## Sn2Pb3Te3Se2 (Imm2): lattice parameter c controlled by share of Se replaced by S

This entry determines the share of Se replaced by S at which the lattice parameter c of Sn2Pb3Te3Se2 (Imm2) reaches 4.389 Å, within 0.004 Å, using PBEsol calculations in VASP. Runs exist for 0, 25, 50, 75 and 100 % only.

Starting at 50 % yields 4.371 Å. Too low, and with only one point the trend is unknown. A run at 75 % gives 4.352 Å. Drawing a straight line through the two latest results puts the target near 26 %. At 25 %, the nearest setting, the result is 4.389 Å. Here the result is close enough to 4.389 Å to fall within the tolerance, which ends the search.